To establish the biaxial strain in the (001) plane that gives Zn2CdO3 (Imm2) a minimum optical phonon frequency of 82.5 cm⁻¹, within 0.6 cm⁻¹, a series of PET-MAD-S 1.6 calculations is run in UPET 0.3.1. Calculations are available only at -1.5, -0.75, 0, +0.75 and +1.5 %.

Initially, a run is made at 0 %. It returns 79.6 cm⁻¹. This is below the target. As a single run does not show which direction to take, a second run is made at -1.5 %. It gives 73.4 cm⁻¹.

The last two results, joined by a straight line, point to about +0.70 %. The nearest available setting is used, at +0.75 %, and gives 82.8 cm⁻¹. This lies within the tolerance, and no further runs are required.